# Screening of films that contain nitrogen for a chosen electron affinity

This search covers 8 films that contain nitrogen. It looks for an electron affinity of 4.903 eV, within 0.050 eV. Each run is an MS2 calculation in GPAW for a single candidate. Structures were not relaxed in this step. They had been relaxed beforehand with PBEsol.

The band gap of each candidate is known from earlier calculations. The values are listed below.

```json
[
  {"candidate": "Ga5B2N7(110)", "crystal structure": "–", "film": "11 Å, B at the surface", "band gap (eV)": 1.53},
  {"candidate": "GaIn2N3(110)", "crystal structure": "–", "film": "11 Å, Ga at the surface", "band gap (eV)": 0.47},
  {"candidate": "Al2Ga5N7(110)", "crystal structure": "–", "film": "11 Å, Al at the surface", "band gap (eV)": 1.85},
  {"candidate": "Ga3As2N(11-20)", "crystal structure": "P3m1", "film": "5.6 Å", "band gap (eV)": 0.78},
  {"candidate": "Ga2PN(11-20)", "crystal structure": "R3m", "film": "5.3 Å", "band gap (eV)": 0.95},
  {"candidate": "AlIn2N3(110)", "crystal structure": "–", "film": "11 Å, Al at the surface", "band gap (eV)": 0.46},
  {"candidate": "BN(10-10)", "crystal structure": "wurtzite", "film": "8.8 Å", "band gap (eV)": 4.20},
  {"candidate": "InN(110)", "crystal structure": "–", "film": "11 Å, In at the surface", "band gap (eV)": 0.48}
]
```

Earlier results cover films that contain nitrogen. Within this group, the electron affinity is mostly smaller when the band gap is larger. This trend guides the next choice.

The first calculation is for BN(10-10). The result is 2.272 eV.

Since the value is too low, Ga3As2N(11-20) follows. Its band gap of 0.78 eV is smaller. The calculation gives 4.443 eV.

The result falls short. The search moves to a smaller band gap. The candidate is AlIn2N3(110), at 0.46 eV. The result is 4.886 eV.

This is the crystal looked for. The search concludes.